## Dependence of the band gap of Si2N2O (Cmc2_1) on the strain along [010] under uniaxial stress

Calculations with LDA, performed in ABINIT, are used to find the strain along [010] under uniaxial stress at which Si2N2O (Cmc2_1) has a band gap of 4.693 eV, allowing a deviation of 0.004 eV. Before these calculations, the structures had been relaxed with PBE. Calculations are available only at the settings 0, +1, +2 and +3 %.

Starting at 0 %, the calculation produces 4.777 eV.

First run: extreme setting, value too high. Only the settings on one side remain, so +2 % comes next. Result: 4.724 eV.

The last two results, joined by a straight line, point to about +3.2 %. Since the nearest available setting is +3 %, the next run is made there. It gives 4.690 eV.

The result falls within the tolerance, which ends the search after three runs.